Search over biaxial strain in the (010) plane for V2ZnO6 (C2/m), target band gap 2.13 eV within 0.02 eV, using PBEsol in VASP. Only -3, -1.5, 0, +1.5 and +3 % are available as settings.

First run at -1.5 %: 2.04 eV.

The result is too low. To find the direction, a run at +1.5 % follows: 2.22 eV.

By a linear estimate the target lies at about 0.0 %. Next run at 0 %, the nearest setting: 2.13 eV.

0 % meets the target: 2.13 eV, against 2.13 eV, after three runs.